### Search over strain along [0001] under uniaxial stress for a chosen band gap of BaTiO3 (R3m)

Using PBE in VASP, I search for the strain along [0001] under uniaxial stress that gives BaTiO3 (R3m) a band gap of 2.47 eV, with a tolerance of 0.02 eV. The available settings are -2, -1, 0, +1 and +2 %. I cannot run the calculation at any other value.

The run at 0 % comes first and gives 2.57 eV. Since the result is too high and one point does not show the direction, I add a run at −2 %. It yields 2.42 eV. The straight line through the last two results crosses the target at about −1.3 %. At the nearest setting, −1 %, I get 2.50 eV. Neither −2 % nor −1 % is close enough, although the target of 2.47 eV lies between their results and no setting sits between them. The better of the two is −1 % at 2.50 eV. Drawing a straight line between the two results, I estimate about −1.4 %.